This example searches 8 crystals that contain germanium for a minimum direct gap of 1.24 eV, within 0.03 eV. Using GPAW with PBEsol, we calculate the candidates one by one.

The table below lists the mean nearest-neighbour distance of each candidate, taken from earlier calculations.

| candidate | structure | mean nearest-neighbour distance (Å) |
|---|---|---|
| Si11Ge5 | Pm | 2.373 |
| Si7Ge3 | R3m | 2.374 |
| Si6Ge7Sn | R3 | 2.416 |
| Sr3GeS | P3m1 | 3.021 |
| Ag2GePbS4 | Ama2 | 2.348 |
| GeSnTeS | R3m | 2.788 |
| SiGe2 | I4_1/amd | 2.410 |
| ZrGe3O8 | C222 | 1.915 |

Since earlier results for crystals that contain germanium show that a larger mean nearest-neighbour distance mostly goes with a smaller minimum direct gap, we can use the mean nearest-neighbour distance to guide the choice.

1. First we calculate GeSnTeS and obtain 0.19 eV.
2. That is too low, so the next candidate should have a smaller mean nearest-neighbour distance: Ag2GePbS4, at 2.348 Å. It gives 1.25 eV.

That is close enough to 1.24 eV, and the search ends with this crystal.